The aim is to set the biaxial strain in the (010) plane so that TiSiO4 (Cmmm) reaches a maximum zone-centre phonon frequency without LO shift of 839.1 cm⁻¹, to within 3.0 cm⁻¹. Calculations with PBE in VASP are used for this. Runs are only possible at -1.6, -0.8, 0, +0.8 and +1.6 %.

To begin, we take 0 %. This yields 826.5 cm⁻¹. That is too low. A second point is needed to see the trend. At -0.8 % the value is 840.1 cm⁻¹. This meets the target of 839.1 cm⁻¹. We stop here. For a more precise answer, interpolate between the runs. Exactly 839.1 cm⁻¹ corresponds to about -0.741 %.